Picking one of the crystals of four elements by its density

The search runs over 10 crystals of four elements. The target density is 4.553 g/cm³, within 0.200 g/cm³. One candidate at a time gets an r2SCAN calculation in VASP.

We do know the mean atomic mass of every candidate. The table lists it:

| candidate | structure | mean atomic mass (u) |
|---|---|---|
| TiCu2AgMo | I4mm | 75.8 |
| YScAl4N6 | Pm | 27.2 |
| CaYPS | P4/mmm | 48.0 |
| CaMnSbF | P4/nmm | 58.9 |
| La2LuAlO6 | P4/mmm | 57.6 |
| Zr2HfVN4 | C2/m | 58.5 |
| TiNbSbO6 | P-1 | 39.8 |
| La2BeSb2Te | P-6m2 | 109.7 |
| CsLiTa2O6 | P4/mmm | 59.8 |
| Sc2AlGaO6 | P-6m2 | 28.3 |

We can lean on earlier results for crystals of four elements. In those, the density is mostly higher where the mean atomic mass is higher. So we pick candidates with that in mind.

The first candidate is TiNbSbO6. Its density comes out at 5.376 g/cm³.

Too high. We move to Sc2AlGaO6, whose mean atomic mass is lower at 28.3 u. That gives 4.369 g/cm³.

That is close enough to the target. This crystal is the one, and it took two runs to find.